**Determination of the biaxial strain in the (0001) plane yielding a specified volume per atom for MgZn2CdO4 (P3m1)**

A volume per atom of 13.291 Å³, within 0.020 Å³, was sought for MgZn2CdO4 (P3m1) by varying the biaxial strain in the (0001) plane. All runs were performed with MACE-MPA-0 in MACE. Results can be obtained at -2.25, -1.5, -0.75 and 0 %, and at no other settings.

Initially, a value of 13.182 Å³ was obtained at -1.5 %.

Because stretching a crystal usually gives it more volume, a value that is too low indicates on which side the next setting should lie. Accordingly, -0.75 % was tried, with a result of 13.292 Å³.

This lies within the tolerance, and the search was ended after two runs.